Finding the biaxial strain in its plane at which PtS2 (single layer) reaches a target minimum direct gap

This workflow looks for the biaxial strain in its plane that brings the minimum direct gap of PtS2 (single layer) to 1.790 eV, allowing a deviation of 0.010 eV, and answers the question with PBE+SOC calculations in FLEUR MaX-R8.1. The geometries entering the workflow had already been relaxed using PBEsol, not the method of the property calculations. No runs can be made between the listed settings, which are 0, +1, +2 and +4 %.

A first calculation at 0 % yields 1.859 eV. With the starting setting at the edge of what is available and its result above the target, the search can only proceed in one direction. It moves to +1 %, where the calculation returns 1.825 eV. From the last two points, a linear estimate places the target at roughly +2.0 %. The run at +2 %, the closest setting on offer, returns 1.759 eV. The search ends without a setting that satisfies the tolerance. Its best result comes from +2 %, at 1.759 eV. Since the target of 1.790 eV falls between the values for the adjacent settings +1 % and +2 %, a linear estimate between them puts the matching setting near +1.5 %.